The aim is the share of Ga replaced by Al at which Ga8Te2Se3S3 (P3m1) has a lattice parameter a of 3.775 Å, within 0.002 Å. Runs with PBE+D3(BJ) in the unnamed code are used to find it. The available settings are limited to 0, 37.5, 62.5, 75 and 100 %.

A first calculation at 62.5 % yields 3.767 Å. The first value falls short of the target. A run at 0 % is needed to show the direction and yields 3.792 Å.

A straight line through the last two runs reaches the target at about 42 %. The nearest available setting, 37.5 %, gives 3.774 Å. This lies within the tolerance of the target, so the search ends.

The runs described above are collected below in chronological order.

| share replaced (%) | a (Å) |
|---|---|
| 62.5 | 3.767 |
| 0 | 3.792 |
| 37.5 | 3.774 |